The question is at which pressure the mean nearest-neighbour distance of Co3NiSi4 (R3) reaches 2.3090 Å, within 0.0008 Å. We answer it with PBEsol calculations in GPAW 26.7.0. Each run must use one of the settings 0, 1.5, 3 and 6 GPa. Other settings are not available.

The first run, at 0 GPa, gives 2.3127 Å. Known from physics: pressure usually brings the atoms closer together. With the current value too high, the search moves to 1.5 GPa and obtains 2.3087 Å. That is close enough to the target, and no further run is needed.